# ScNbO4 (P-4m2): density against pressure

Which pressure gives ScNbO4 (P-4m2) a density of 5.24 g/cm³, within 0.01 g/cm³? This is found by calculation, with PBE in Quantum ESPRESSO 7.5. Calculations are limited to 0, 2, 4 and 6 GPa.

The first run, at 0 GPa, gives 5.17 g/cm³. 4 GPa is tried next because the value so far is too low and pressure raises the density. The result is 5.29 g/cm³. On a linear estimate the target lies at about 2.3 GPa. The nearest setting that can be used is 2 GPa. It gives 5.23 g/cm³. The result is within the tolerance. The search is complete after three runs.